To establish the biaxial strain in the (10-10) plane that gives Y2O3 (P-3m1) a strain normal to the plane of -1.55 %, within 0.20 %, a series of LDA calculations is run in CP2K 2026.2. Calculations are available only at -2, -1, +1 and +2 %.

The first run, at +1 %, gives -1.13 %. Because a crystal that is stretched in a plane usually gets thinner across it, a value that is too high points to +2 % as the next setting. This run gives -2.17 %. No available setting meets the target. The results for the adjacent settings +1 % and +2 % bracket -1.55 %, yet both fall outside the tolerance. The nearest result is that of +1 %, namely -1.13 %, and a straight line between the two results reaches the target at roughly +1.4 %.